# Target lattice parameter c of Ca2TaSbO6 (I4/m): scan over pressure

This search looked for the pressure at which Ca2TaSbO6 (I4/m) had a lattice parameter c of 8.3376 Å, within 0.0030 Å. All runs used PBE in the unnamed plane-wave code. Runs could be carried out only at 0, 2, 4 and 6 GPa.

Starting at 0 GPa, the calculation returned 8.3613 Å. Because pressure usually shortens the lattice parameters, a value that was too high pointed towards 2 GPa. The run at 2 GPa gave 8.3389 Å. This was close enough to the target, and we stopped the search at that point.